This section searches for the strain along [010] under uniaxial stress at which GaInAg2Te4 (Fmm2) has a volume per atom of 31.57 Å³, within 0.02 Å³. The runs use PET-OMAD-S in UPET. No values are stored for settings other than 0, +1.2, +2.4 and +3.6 %.

A first calculation at +1.2 % yields 31.71 Å³. It is known that stretching a crystal usually gives it more volume. With the current value too high, the next setting is 0 %, and it gives 31.58 Å³. Since this lies within the tolerance of the target, no further runs are needed.